PBEsol calculations in Quantum ESPRESSO are used to find the pressure at which SiO2 (rutile) has an elastic constant C13 of 203.33 GPa, to within 2.00 GPa. Calculations can be done at 0, 2, 4 and 8 GPa only.

Initial setting 0 GPa gives 186.59 GPa.

The first run used a setting at one end of the available range, and its value came out too low. Only settings on one side remain, so the next run uses 2 GPa. It gives 191.64 GPa.

On a straight line through the last two runs, the target falls at about 6.6 GPa. The run at 8 GPa, closest to that, gives 207.66 GPa.

The target sits between 2 GPa and 8 GPa, so 4 GPa is next. Result: 196.93 GPa.

No setting meets the tolerance. The target of 203.33 GPa lies between the results for 4 GPa and 8 GPa, two neighbouring settings, but neither is close enough. The closer one is 8 GPa, at 207.66 GPa. A straight line between the two results reaches 203.33 GPa at about 6.4 GPa.